The search covers 12 elemental crystals. The goal is an elastic constant C44 of 169 GPa, within 4 GPa. One by one, candidates get a PBE calculation in VASP 6.6.1. Earlier calculations give the mean nearest-neighbour distance of each candidate. The table lists them.

| candidate | structure | mean nearest-neighbour distance (Å) |
|---|---|---|
| Cu | hcp | 2.56 |
| Ru | bcc | 2.64 |
| Bi | R-3m | 3.11 |
| Ni | hcp | 2.48 |
| Sn | P6_3/mmc | 2.87 |
| Si | diamond | 2.37 |
| Si | Pm-3m | 2.53 |
| Rb | bcc | 4.90 |
| Te | P3_121 | 2.89 |
| Sc | bcc | 3.18 |
| Ga | I4/mmm | 2.98 |
| Cr | bcc | 2.46 |

A rule of thumb guides the next pick. In earlier results for elemental crystals, those with a larger mean nearest-neighbour distance mostly have a lower elastic constant C44.

1. First up is Rb, with an elastic constant C44 of 2 GPa.
2. That falls short. Next is Ru, whose mean nearest-neighbour distance is smaller at 2.64 Å. The calculation yields 172 GPa.

The result is within the tolerance of the target value. This crystal is the answer.